**Tuning the strain along [110] under uniaxial stress to reach a chosen transverse strain in Li3Sb (Fm-3m)**

Here is the question. At which strain along [110] under uniaxial stress does the transverse strain of Li3Sb (Fm-3m) reach 0.12 %, within 0.03 %? We answer it with MACE-MPA-0 calculations in MACE 0.3.16. The catch is that runs exist for -1.6, -0.8, +0.8 and +1.6 % and for nothing in between.

Start with +1.6 %. The value comes out at -0.26 %.

The value came out too low. What we know is that a crystal that is stretched in one direction usually shrinks across it. So +0.8 % is the sensible next step. It gives -0.14 %.

From a straight line through the last two runs, the target sits at roughly -0.93 %. Running at -0.8 %, the closest option, gives 0.14 %.

This is close enough to 0.12 %. We are done, after three runs.

The table below lists every run described so far. They appear in the order in which they were done.

```
strain (%)  transverse strain (%)
1.6                         -0.26
0.8                         -0.14
-0.8                         0.14
```